### Matching a target minimum direct gap among crystals of space group Cm

The aim is to find, among 10 crystals of space group Cm, one with a minimum direct gap of 0.563 eV, to within 0.100 eV. Candidates are calculated one after another with PBE, using VASP 6.6.1. We already have the mean atomic mass for all candidates, as listed here.

| candidate | mean atomic mass (u) |
|---|---|
| Al3Ga2BN6 | 26.3 |
| InBN2 | 38.4 |
| Al5GaSb6 | 77.9 |
| Al3BiO6 | 38.6 |
| SiC11 | 13.4 |
| ZnCd5Se5S | 87.9 |
| Sc2GaIn3N6 | 49.0 |
| CdHgS2 | 94.3 |
| KScZn2F8 | 30.6 |
| ScZn2Al3O8 | 27.5 |

Earlier results for crystals of space group Cm show that those with a higher mean atomic mass mostly have a smaller minimum direct gap. This guides the choice of the next candidate.

We start with ScZn2Al3O8. Its minimum direct gap comes out as 2.800 eV. Too high, so a higher mean atomic mass is wanted next. Al5GaSb6, with 77.9 u, gives 0.823 eV. Through the last two results a straight line suggests a mean atomic mass near 84.5 u. ZnCd5Se5S, at 87.9 u, is the nearest of the remaining candidates and gives 0.590 eV. The result is within the tolerance. This is the crystal we were searching for.